Finding a crystal with a chosen formation energy among crystals that contain cadmium

Calculations with SevenNet-l3i5 in SevenNet, one candidate at a time, are used to find which of 10 crystals that contain cadmium has a formation energy of −0.7662 eV/atom, within 0.0800 eV/atom. We already know the mean atomic mass of all candidates:

| candidate | structure | mean atomic mass (u) |
|---|---|---|
| CdHgO2 | P3m1 | 86.25 |
| CdCu2SnSe4 | I-42m | 84.26 |
| ZnAl4CdO8 | F-43m | 29.55 |
| CdCu2SiO4 | P-3m1 | 41.45 |
| Mg2Cd2TeS3 | Pmmm | 62.15 |
| Zn2CdO3 | Cm | 48.53 |
| MgZnCdO3 | P-3m1 | 41.68 |
| CdSiSb2 | I-42d | 96.00 |
| ZnCd3F8 | Cmmm | 46.22 |
| CdTiO3 | Imma | 41.65 |

We can be guided by a trend seen before in crystals that contain cadmium: those with a higher mean atomic mass mostly have a higher formation energy. For the first candidate, ZnCd3F8, we obtain a formation energy of −2.2546 eV/atom. We are below the target, so we move to CdHgO2, with a higher mean atomic mass of 86.25 u. Its result is −0.5888 eV/atom. From a straight line through the last two results we estimate a mean atomic mass of 81.99 u. The nearest candidate left is CdCu2SnSe4, with 84.26 u, giving −0.3760 eV/atom. The value for CdCu2SnSe4 is further from the target than before. This shows that the mean atomic mass alone does not fix the result, and the search continues. Since the value is too high, we look for a lower mean atomic mass. Mg2Cd2TeS3, at 62.15 u, gives −0.7826 eV/atom. This crystal meets the requirement, and we stop here after four runs.